Among 12 crystals of three elements, I searched for one with an elastic constant C12 within 4.00 GPa of 67.69 GPa, calculating the candidates one at a time with PBE in VASP 6.6.1.

The following table shows, for every candidate, the volume per atom known from earlier calculations.

```
candidate             volume per atom (Å³)
Ni2HgSi (P4/mmm)                      13.6
ScHfRu2 (P4/mmm)                      16.8
Zn2In2O5 (P6_3/mmc)                   13.5
NbSiC2 (P-4m2)                        12.5
Mg2PI (P3m1)                          25.6
ZrSiSe (P4/nmm)                       18.8
InAlN2 (P4/nmm)                       11.0
Cd2TeSe (P4/mmm)                      26.3
GaAlP2 (P-4m2)                        20.9
Zn2TeSe (P4/mmm)                      21.8
AgHgO (half-Heusler)                  17.3
MgZnTe2 (P3m1)                        32.0
```

I relied on a trend seen in earlier results for crystals of three elements: where the volume per atom is larger, the elastic constant C12 mostly falls.

My first calculation was for Mg2PI. The result is 24.84 GPa. Too low, so I looked for a smaller volume per atom and took AgHgO (17.3 Å³). The result is 62.72 GPa. A straight line through the last two results puts the target at a volume per atom of about 16.2 Å³. Of the remaining candidates, ScHfRu2 comes closest (16.8 Å³), and it gives 97.12 GPa. Outcome of the search: no crystal found. Judging from the results and the rule I followed, the volume per atom of the wanted crystal should lie between 16.8 Å³ and 17.3 Å³, yet no remaining candidate has a value there. Closest result: AgHgO, 62.72 GPa.